Among 10 crystals that contain manganese, one was sought whose maximum zone-centre phonon frequency without LO shift came to 217.3 cm⁻¹, to within 10.0 cm⁻¹. The candidates were calculated one by one with PBE, using the unnamed code.

The table below lists the mean nearest-neighbour distance of the candidates, taken from earlier calculations.

\begin{tabular}{lrr}
\hline
candidate & structure & mean nearest-neighbour distance (Å) \\
\hline
CaMnO2 & I4\_1/amd & 2.29 \\
Mn2ZnPd & P4/mmm & 2.66 \\
CaLi2Mn3O8 & R-3m & 1.91 \\
MnPt3 & Cu3Au type & 2.78 \\
MnAgO2 & P6\_3/mmc & 2.05 \\
MnPd2Ge & Heusler & 2.69 \\
La4MnS6O & P6\_3mc & 2.52 \\
Mn2HgSn & Pmmm & 2.88 \\
MnSi2 & I4/mcm & 2.41 \\
Ti2MnOs & Heusler & 2.64 \\
\hline
\end{tabular}

Previous results had indicated that, among crystals that contain manganese, a larger mean nearest-neighbour distance usually meant a lower maximum zone-centre phonon frequency without LO shift, and candidates were chosen with this in view.

The search began with CaLi2Mn3O8, which gave 628.4 cm⁻¹.

This was too high, so a crystal with a larger mean nearest-neighbour distance was taken next: MnPt3, whose mean nearest-neighbour distance was 2.78 Å. It gave 197.9 cm⁻¹.

A straight line through the last two results put the target at a mean nearest-neighbour distance of about 2.74 Å. Of the candidates left, MnPd2Ge came nearest, at 2.69 Å, and it gave 194.2 cm⁻¹.

The result for MnPd2Ge moved away from the target, against the rule of thumb, so the mean nearest-neighbour distance was not all that counted. The search went on. As the value was below the target, Ti2MnOs was calculated next, having a smaller mean nearest-neighbour distance, 2.64 Å. It gave 292.9 cm⁻¹.

The result exceeded the target, and a candidate with a larger mean nearest-neighbour distance was chosen, Mn2ZnPd at 2.66 Å. This gave 219.1 cm⁻¹.

The crystal examined last was accordingly the one being looked for.